Among 12 crystals of space group Fm-3m, the one sought has a formation energy of -0.8143 eV/atom, allowing 0.1000 eV/atom. Its formation energy is obtained candidate by candidate with RPBE in VASP. Below, the candidates appear with their mean atomic mass, which is known in advance.

| candidate | mean atomic mass (u) |
|---|---|
| BaSrTi2O6 | 41.67 |
| LaYTi2O6 | 41.95 |
| Cs2TaVS6 | 69.01 |
| Ba2TaAlO6 | 57.86 |
| Cu6PdPt | 85.35 |
| NiCu6Pt | 79.38 |
| SrTi2PbO6 | 48.65 |
| SrCaTi2O6 | 31.94 |
| NbW7C8 | 92.24 |
| Cs2TaNbS6 | 73.20 |
| Cs2TaBiS6 | 84.81 |
| SrMgTi2O6 | 30.37 |

The choice is guided by earlier results for crystals of space group Fm-3m: those with a higher mean atomic mass mostly have a higher formation energy. For Cu6PdPt, the first candidate, the calculation gives -0.1283 eV/atom. Too high a value calls for a lower mean atomic mass. The candidate Cs2TaNbS6, with 73.20 u, is calculated next and gives -0.8126 eV/atom. That value meets the target of -0.8143 eV/atom, so this crystal is the one looked for.